### Pressure needed for a chosen maximum zone-centre phonon frequency without LO shift in InAlN2 (Pmn2_1)

Question: at which pressure does the maximum zone-centre phonon frequency without LO shift of InAlN2 (Pmn2_1) come to 740 cm⁻¹, within 2 cm⁻¹? I answer it with PBE calculations in VASP. I can only run the calculation at 0, 1.5, 3, 4.5 and 6 GPa.

I start at 0 GPa. It gives 704 cm⁻¹. Since the first run sat at an extreme setting and gave too low a value, only one direction is left to search. The next run used 3 GPa. It gave 723 cm⁻¹. A linear estimate gives about 5.7 GPa. I take 6 GPa, the nearest setting, and get 740 cm⁻¹. This is close enough to 740 cm⁻¹. The search ends after three runs.